Control of the minimum direct gap of BaTiO3 (Amm2) through the strain along [010] under uniaxial stress

This section determines the strain along [010] under uniaxial stress at which BaTiO3 (Amm2) has a minimum direct gap of 4.348 eV, to within 0.010 eV, using HSEsol calculations in VASP 6.6.1. The crystal structures were relaxed beforehand with a different method, PBE. I could run the calculations only at the following settings: 0, +1, +2 and +3 %.

At +3 %, the first calculation yielded 4.638 eV. At the extreme setting used first, the result came out too high. This left settings on one side only, and the following run, at +1 %, gave 4.464 eV. A linear estimate from the last two results puts the target near -0.3 %. I used the closest available setting, 0 %, which gave 4.354 eV. With this value inside the tolerance, I ended the search, having made three runs.